At which thickness of a film with (100) faces does the mean nearest-neighbour distance of WMoSi4 (P4/nmm) reach 2.499 Å, within 0.003 Å? We answer this with a series of PET-MAD-S 1.6 calculations in UPET 0.3.1. Runs were possible at 4.8, 6.4, 8.1 and 9.7 Å and at no other settings, which limits the question to these points.

Starting at 9.7 Å, the calculation returns 2.554 Å. With the first run at a limit of the range and its value too high, the search could move in one direction only. It turned next to 8.1 Å, and the result was 2.546 Å. Continuing in the same direction, a run at 6.4 Å gives 2.533 Å, since the last step had not gone far enough. The previous step moved toward the target without reaching it, so we continue to 4.8 Å, which yields 2.499 Å. That is close enough to the target of 2.499 Å, and the search is complete after four runs.